The biaxial strain in the (11-20) plane is sought at which the in-plane stress of Y (hcp) comes to 1.24 GPa (tolerance 0.10 GPa). Method: MACE-MPA-0 in MACE. The calculations can be run at -1.5, -0.75, +0.75 and +1.5 % and at no other setting.

The first run, at −0.75 %, gives −0.67 GPa. Value too low. Since more stretching needs more tensile stress, next: +1.5 %, giving 1.25 GPa. This lies within the tolerance. Done after two runs. Between the runs, an interpolation puts exactly 1.24 GPa at about +1.488 %.